# Finding the biaxial strain in the (001) plane at which W (bcc) has the required density

Calculations with PET-OMat-S in UPET serve to determine the biaxial strain in the (001) plane at which W (bcc) reaches a density of 19.51 g/cm³, within 0.05 g/cm³. Calculations can be carried out only at the following settings: -4.5, -3, -1.5 and 0 %.

The search starts at 0 %, which gives 18.88 g/cm³. At this stage the value is too low. Given that stretching a crystal usually lowers its density, −3 % is the setting to try next, and it gives 19.54 g/cm³. The search is complete, since this value is within the tolerance. By interpolation, the setting for exactly 19.51 g/cm³ is about −2.86 %.